This search seeks the biaxial strain in the (110) plane for which SiGe2 (I-4m2) has a mean nearest-neighbour distance of 2.4306 Å, with a tolerance of 0.0020 Å. Each run is a Tersoff calculation performed in LAMMPS. Calculations are available only at the following settings: -2, -1, 0, +1 and +2 %.

The first run, at +1 %, gives 2.4200 Å. The result up to this point is too low. Given that stretching a crystal usually moves its atoms apart, the setting +2 % is examined next. It gives 2.4302 Å. This value satisfies the tolerance, and the search therefore ends.